Here the goal is a mean nearest-neighbour distance of 2.3650 Å for Al7GaP8 (Pm), within 0.0001 Å, and the setting to vary is strain along [010] under uniaxial stress. All runs use PBEsol in the unnamed code. Settings other than -2, -1, 0, +1 and +2 % could not be run, so only those values are covered.

First try: 0 %, which gives 2.3637 Å. Here the physics helps: stretching a crystal usually moves its atoms apart. With the current value too low, the search moves to +2 %, giving 2.3653 Å.

Between 0 % and +2 % the target is crossed, so +1 % comes next. That gives 2.3650 Å. With that, the target is met within tolerance and no further runs are needed.